The task is to identify, among 14 crystals that contain zinc, a crystal whose formation energy equals −0.28 eV/atom within 0.03 eV/atom. Calculations are performed with PBEsol in GPAW 26.7.0 for one candidate at a time. Earlier calculations provide the mean nearest-neighbour distance for every candidate, and these values are collected in the table below.

\begin{tabular}{lr}
\hline
candidate & mean nearest-neighbour distance (Å) \\
\hline
Zn2TeSe (P3m1) & 2.489 \\
ZnCd2HgS4 (P3m1) & 2.448 \\
ZnCu2PbTe4 (Aem2) & 2.597 \\
Mg2Zn2TeSe3 (Pm) & 2.494 \\
ZnSnSe2 (Pm) & 2.526 \\
ZnInAgTe3 (Cm) & 2.661 \\
ScZnGe (P-62m) & 2.612 \\
Mg2ZnCdSe4 (Cm) & 2.511 \\
ZnIn2GeO6 (P-6m2) & 1.964 \\
ZnCuO2 (P-4m2) & 1.956 \\
Zn2Cd4Se3S3 (P3m1) & 2.477 \\
ZnHgSe2 (R3m) & 2.496 \\
LiYZn4Ge4 (P4mm) & 2.569 \\
Zn5Ga3 (R-3m) & 2.675 \\
\hline
\end{tabular}

Among crystals that contain zinc, a larger mean nearest-neighbour distance has in earlier results mostly gone together with a higher formation energy. The search uses this to decide which candidate to try. As the first candidate we take Mg2ZnCdSe4. Its formation energy comes out at −0.91 eV/atom. To raise the value toward the target, a crystal with a larger mean nearest-neighbour distance is chosen next: Zn5Ga3, at 2.675 Å, which gives 0.03 eV/atom. By a straight line through the last two results, the target lies near a mean nearest-neighbour distance of 2.621 Å. ScZnGe comes closest among the rest (2.612 Å) and gives −0.57 eV/atom. The straight line through the last two results hits the target near 2.642 Å in mean nearest-neighbour distance. Of the crystals left, ZnInAgTe3 is nearest, with 2.661 Å. It comes out at −0.27 eV/atom. This crystal thus meets the target within the tolerance, which concludes the search after four runs.